## Setting the biaxial strain in the (001) plane to match a wanted density for Nb3Pt (Pm-3n)

Goal of this workflow: a density of 11.08 g/cm³ (within 0.02 g/cm³) for Nb3Pt (Pm-3n), reached by adjusting the biaxial strain in the (001) plane. Each run is an r2SCAN calculation in VASP. You can choose from -1, 0, +1 and +2 %. Other settings cannot be run.

At 0 %, the first calculation comes out at 11.40 g/cm³.

The result so far is too high. Since stretching a crystal usually lowers its density, the next run moves to +1 %, which gives 11.24 g/cm³.

From the last two runs, a linear estimate lands at about +2.0 %. The closest setting we have is +2 %. There the value is 11.08 g/cm³.

This meets the target within the tolerance. The search took three runs in total.